We sought the pressure at which the density of MoO3 (Cmcm) reaches 4.719 g/cm³, within 0.030 g/cm³, using optB88-vdW calculations in CP2K 2026.2. No setting other than 0, 1, 2 and 4 GPa is accessible to the calculations.

At 0 GPa, the first calculation gave 4.672 g/cm³.

So far the result is too low. It is known that pressure raises the density. The search therefore moves to 1 GPa. There the value is 4.802 g/cm³.

No available setting meets the tolerance. The results for 0 GPa and 1 GPa, two adjacent settings, lie on either side of 4.719 g/cm³. The better of these is 0 GPa, giving 4.672 g/cm³. Interpolating linearly between them, the target would be reached at about 0.4 GPa.